The aim here is to find the pressure for which LiNbO3 (R-3) has a density of 4.85 g/cm³, within 0.03 g/cm³, using AM05 calculations in VASP 6.6.1. Runs are limited to 0, 4, 8 and 12 GPa, and no intermediate settings are available.

A first calculation is made at 0 GPa and gives 4.31 g/cm³. Physically, pressure raises the density. As the value so far is too low, the next run was made with 4 GPa, which yields 4.52 g/cm³. The last two results define a straight line that meets the target at about 10.3 GPa. At 12 GPa, the nearest setting available, the value is 4.86 g/cm³. This agrees with the target of 4.85 g/cm³ within the tolerance, and the search ends after three runs.